Target volume per atom for Ga2O3 (C2/m): a scan over strain along [010] under uniaxial stress

The aim is to find the strain along [010] under uniaxial stress at which the volume per atom of Ga2O3 (C2/m) reaches 11.10 Å³, within 0.01 Å³. Calculations with PBE in VASP answer this. The set of possible settings was limited to -1, 0, +1 and +2 %.

A first calculation at +1 % returns 11.05 Å³. The result so far is too low. It is known that stretching a crystal usually gives it more volume. The next run therefore uses +2 %. It gives 11.10 Å³. This value meets the target of 11.10 Å³ within the tolerance. The search is complete.